Exercise: find the biaxial strain in the (001) plane for which the mean nearest-neighbour distance of Sr2ZrRuO6 (I4/m) equals 2.130 Å to within 0.001 Å. We use MACE-MPA-0, as implemented in MACE. Only the settings -2, -1, 0, +1 and +2 % are available for the calculations.

At 0 %, the calculation gives 2.147 Å. We have a value that is too high. It is known that stretching a crystal usually moves its atoms apart. That points the search toward -1 %. With -1 % we obtain 2.138 Å. A straight line through the last two runs reaches the target at about -1.9 %. The nearest available setting is -2 %. It gives 2.130 Å. This is within the tolerance. The search ends here.